**Which of the films that contain antimony has the wanted ionisation energy**

Among 12 films that contain antimony, find one with an ionisation energy of 5.402 eV to within 0.020 eV. Each candidate needs its own LDA calculation in VASP. The structures were relaxed beforehand with PBEsol. From earlier calculations we have the band gap of all candidates. The table lists them.

| candidate | crystal structure | film | band gap (eV) |
|---|---|---|---|
| Ge2BiSbTe5(010) | Cm | 6.1 Å | 0.687 |
| TlSbPBr(11-20) | R3m | 4.0 Å | 1.026 |
| GaSb(11-20) | wurtzite | 10.8 Å | 0.781 |
| In3SbAs2(110) | – | 13 Å, Sb at the surface | 0.237 |
| AlInSbAs(11-20) | R3m | 4.3 Å | 1.472 |
| Ga2SbAs(11-20) | R3m | 4.2 Å | 1.121 |
| Sb4Te3Se3(010) | C2/m | 8.3 Å | 0.821 |
| AlGaSbAs(11-20) | P3m1 | 8.4 Å | 1.105 |
| CaAgSb(010) | Pnma | 9.1 Å | 0.323 |
| AlBSbAs(11-20) | P3m1 | 3.8 Å | 0.714 |
| GaInSbAs(11-20) | R3m | 4.3 Å | 1.135 |
| GaBSb2(11-20) | R3m | 8.0 Å | 0.271 |

Among films that contain antimony, a larger band gap mostly goes with a higher ionisation energy. We use this to choose the next candidate. We begin with GaSb(11-20). It gives 4.881 eV. Too low. The next candidate should have a larger band gap. We take GaInSbAs(11-20) (1.135 eV), which gives 5.150 eV. Drawing a straight line through the last two results suggests a band gap of about 1.467 eV. Next is AlInSbAs(11-20), which comes nearest with 1.472 eV. It returns 5.397 eV. This crystal meets the target of 5.402 eV. The search is complete.